### Finding the biaxial strain in the (001) plane that sets the mean nearest-neighbour distance of AgAu2 (Immm)

We seek the biaxial strain in the (001) plane that brings the mean nearest-neighbour distance of AgAu2 (Immm) to 2.769 Å. The tolerance is 0.006 Å. Calculations use EAM in LAMMPS. Calculations are available only at -4.5, -3, -1.5 and 0 %.

A first run at 0 % yields 2.851 Å. So far the value is too high. The next setting is -1.5 %, chosen because stretching a crystal usually moves its atoms apart. It gives 2.809 Å. A straight line through the last two points meets the target near -2.9 %. We take -3 %, the nearest setting, which gives 2.766 Å. This value is close enough to 2.769 Å. The search is complete after three runs.

Below, the runs appear in the order in which they were carried out.

| strain (%) | mean nearest-neighbour distance (Å) |
|---|---|
| 0 | 2.851 |
| -1.5 | 2.809 |
| -3 | 2.766 |